Using VASP 6.6.1 at the rev-vdW-DF2 level, we searched for the biaxial strain in the (0001) plane giving MoTeSe (P-6m2) a mean nearest-neighbour distance of 2.6181 Å, within 0.0010 Å. We can carry out calculations at -2, -1, 0, +1 and +2 %, and at no other settings.

Starting at 0 %, we obtain 2.6247 Å. So far the result is too high, and stretching a crystal usually moves its atoms apart. That points to −1 %, which gives 2.6182 Å. That is within the tolerance of the target, so the search stops here.